Maximum atomic spin moment of crystals that contain terbium and selection of a candidate

A crystal with a maximum atomic spin moment of 5.83 μB, within a tolerance of 0.01 μB, is sought among 12 crystals that contain terbium. Calculations are performed one crystal at a time, with PBE in VASP. The table below lists the mean nearest-neighbour distance of the candidates, as determined in earlier calculations.

| candidate | structure | mean nearest-neighbour distance (Å) |
|---|---|---|
| TbP | rock salt | 2.85 |
| TbGa5Co | P4/mmm | 2.63 |
| TbNi4Si | Cmmm | 2.45 |
| TbAs | rock salt | 2.93 |
| TbS | rock salt | 2.80 |
| TbVO4 | I4_1/amd | 1.83 |
| Tb3Al | Cu3Au type | 3.35 |
| TbO2 | fluorite | 2.31 |
| TbSe | rock salt | 2.93 |
| TbTe | rock salt | 3.14 |
| BaSrTbTaO6 | F-43m | 2.23 |
| TbY2ClO4 | P4/mmm | 2.36 |

In earlier results for crystals that contain terbium, the mean nearest-neighbour distance and the maximum atomic spin moment mostly move in opposite directions: a larger mean nearest-neighbour distance goes with a smaller maximum atomic spin moment. This trend is used in selecting the next candidate.

A first calculation for TbO2 gave a maximum atomic spin moment of 6.14 μB. As the last result is too high, TbAs, with a larger mean nearest-neighbour distance (2.93 Å), was calculated next and gave 5.75 μB. Joining the last two results by a straight line, the target corresponds to a mean nearest-neighbour distance of approximately 2.80 Å. The calculation for TbS, the nearest remaining candidate at 2.80 Å, gave 5.53 μB. This step, with TbS, went the wrong way despite the rule of thumb, and the mean nearest-neighbour distance alone clearly does not settle the matter. The search is continued. To bring the value up, the next pick had a smaller mean nearest-neighbour distance. It was TbNi4Si, whose mean nearest-neighbour distance was 2.45 Å, and the result was 5.80 μB. A linear estimate from the last two points places the target near a mean nearest-neighbour distance of 2.41 Å. The closest remaining candidate is TbY2ClO4, at 2.36 Å, which yielded 5.84 μB. The result lies within the tolerance, and the crystal is taken as the one that was looked for.